# Setting the mean nearest-neighbour distance of Ge3N4 (Fd-3m) through the choice of strain along [110] under uniaxial stress

For Ge3N4 (Fd-3m), the strain along [110] under uniaxial stress giving a mean nearest-neighbour distance of 1.9251 Å within 0.0004 Å is located with PET-OMAD-S calculations in UPET 0.3.1. The accessible settings are limited to -1, 0, +1 and +2 %.

The first run, at 0 %, gives 1.9228 Å.

The value so far is too low. Since stretching a crystal usually moves its atoms apart, the next setting is +1 %, which gives 1.9241 Å.

From a straight line through the last two results, the target lies at about +1.8 %. We run at +2 %, the nearest setting available, and obtain 1.9253 Å.

The result matches the target of 1.9251 Å within tolerance, and no further runs are needed.

The table below gives every run in chronological order.

| strain (%) | mean nearest-neighbour distance (Å) |
|---|---|
| 0 | 1.9228 |
| 1 | 1.9241 |
| 2 | 1.9253 |